## Finding the share of Si replaced by In that gives TiTaSi2Ge2 (C2) a chosen distance to the site's neighbours

To find where the distance to the site's neighbours of TiTaSi2Ge2 (C2) equals 2.7123 Å within 0.0060 Å, we vary the share of Si replaced by In and calculate each setting with PBEsol in VASP. We compute this quantity only at 0, 8.33, 12.5 and 25 %.

We start at 8.33 % and obtain 2.8005 Å. This lies above the target, and one point cannot show how the value changes, so a second run follows at 0 %. It gives 2.7155 Å. The result meets the tolerance, and no further runs are needed.